At which biaxial strain in the (001) plane does the volume per atom of Al6PtIr2 (Pmmm) come to 17.27 Å³, within a tolerance of 0.03 Å³? Calculations with PET-OMAD-S, carried out in UPET 0.3.1, are used to answer this. Runs were possible at -1, -0.5, 0, +0.5 and +1 % only, and the discussion below is confined to these settings.

A first run is made at -0.5 %, yielding 16.89 Å³.

At 0 %, the calculation gives 17.02 Å³. This setting was selected because the preceding value was too low and because stretching a crystal usually gives it more volume.

Linear estimation from the two latest runs suggests a setting of about +0.96 %. The nearest available choice, +1 %, is calculated next and yields 17.27 Å³.

This lies within the tolerance, and the search therefore ends after three runs.

The runs described above are collected in the table below, in the order in which they were carried out.

| strain (%) | volume per atom (Å³) |
|---|---|
| -0.5 | 16.89 |
| 0 | 17.02 |
| 1 | 17.27 |